**The volume per atom of LaYAl2O6 (R32) as a function of biaxial strain in the (0001) plane**

We want to find the biaxial strain in the (0001) plane at which the volume per atom of LaYAl2O6 (R32) comes to 10.710 Å³, to within 0.010 Å³, and use PBE calculations in VASP for this purpose. Runs exist for -1.5, -1, -0.5 and 0 % and for no other settings, so the question has to be answered on this grid.

We start at 0 % and obtain 10.792 Å³. As stretching a crystal usually gives it more volume, and the present value is too high, the search moves towards -1 %. With this setting we obtain 10.628 Å³. The linear estimate from the last two runs is about -0.50 %. The nearest available setting is -0.5 %, and there the value is 10.710 Å³. This is within the tolerance of the target, so the search ends here.